Calculations with PBE in Quantum ESPRESSO 7.5 are used to find the pressure that brings the mean nearest-neighbour distance of AlIr (CsCl type) to 2.6129 Å within 0.0020 Å. Calculations are available only at the following settings: 0, 2.5, 5 and 10 GPa.

The starting point is 5 GPa. The result there is 2.5943 Å. The value so far is too low. Since pressure usually brings the atoms closer together, the next run uses 2.5 GPa, which gives 2.6031 Å.

From a straight line through the previous two points, the target should be reached at roughly -0.3 GPa. The next run, at 0 GPa, gives 2.6123 Å. This is within the tolerance of the target, and the search ends.